# Crystals that contain magnesium: picking a crystal by its band gap

Among 10 crystals that contain magnesium, you look for a band gap of 1.979 eV, with a tolerance of 0.100 eV. The calculations run one by one in GPAW 26.7.0 with HSE06@PBE. All calculations use geometries relaxed beforehand with r2SCAN.

The table below lists the mean atomic mass of every candidate, which is already known.

| candidate | structure | mean atomic mass (u) |
|---|---|---|
| MgAl2C2 | P-3m1 | 20.46 |
| KMgF3 | cubic perovskite | 24.08 |
| Mg2Cd2HgTe5 | C2 | 111.20 |
| CaMg2WO6 | P2_1/c | 36.85 |
| MgZnHgTe3 | Cm | 112.18 |
| Ca8MgCdSe10 | P3m1 | 62.35 |
| Mg2SiSnN4 | C2 | 31.43 |
| Mg2SeS | P4/mmm | 39.91 |
| Mg3Zn3Cd2O8 | Cm | 38.87 |
| MgCdSe2 | P-6m2 | 73.66 |

The choice follows a trend from earlier results for crystals that contain magnesium. Where the mean atomic mass is higher, the band gap is mostly smaller. For MgCdSe2, the first candidate, you obtain 1.036 eV. The result lies below the target. You move to a lower mean atomic mass and pick Mg2SeS (39.91 u), which yields 3.124 eV. A straight line through the two latest results reaches the target at a mean atomic mass of about 58.42 u. The best match left is Ca8MgCdSe10 (62.35 u), and it yields 1.987 eV. The value is close enough to 1.979 eV, so this crystal is the answer.